# Formation energy of crystals that contain gallium: search for a target value

To identify a crystal with a formation energy of -2.27 eV/atom (tolerance 0.09 eV/atom) among 12 crystals that contain gallium, candidates were calculated sequentially with SevenNet-0 in SevenNet. Values of volume per atom for each candidate, from earlier calculations, are listed below.

\begin{tabular}{lrr}
\hline
candidate & structure & volume per atom (Å³) \\
\hline
GaBiO3 & R-3c & 12.0 \\
ZrGa3 & I4/mmm & 17.6 \\
Nb2GaInO8 & P2 & 11.9 \\
GaIn3Sb4 & P-43m & 34.9 \\
AlGaIn2P4 & Cm & 23.6 \\
Ga2AuPb2 & Aea2 & 25.0 \\
Ga2Cu2Se3S & I4/mmm & 18.2 \\
BaAlGaH2O3 & P-62c & 13.4 \\
AlGa5Sb5N & Cm & 27.2 \\
Ba2LiGaO4 & P4/mmm & 16.5 \\
Sc3GaO6 & R3 & 11.5 \\
Li2Ga2Se3S & C2 & 23.3 \\
\hline
\end{tabular}

The selection uses a trend from earlier results for crystals that contain gallium: where the volume per atom is larger, the formation energy is mostly higher.

AlGa5Sb5N is calculated first and gives -0.03 eV/atom.

The result exceeds the target. The next candidate has a smaller volume per atom: Sc3GaO6 (11.5 Å³), which gives -3.12 eV/atom.

From a straight line through the two most recent results, the target lies at a volume per atom of about 15.8 Å³. The next run is therefore Ba2LiGaO4 (volume per atom 16.5 Å³), giving -2.14 eV/atom.

Too high. Moving to a smaller volume per atom, the next run is BaAlGaH2O3 (volume per atom 13.4 Å³), with a result of -1.70 eV/atom.

Contrary to expectation, BaAlGaH2O3 lies further from the target. Factors other than the volume per atom evidently matter, and the search goes on. Since the value is above the target, Nb2GaInO8 is chosen next for its smaller volume per atom of 11.9 Å³. It yields -2.23 eV/atom.

The result matches the target, which identifies this crystal as the one sought and ends the search.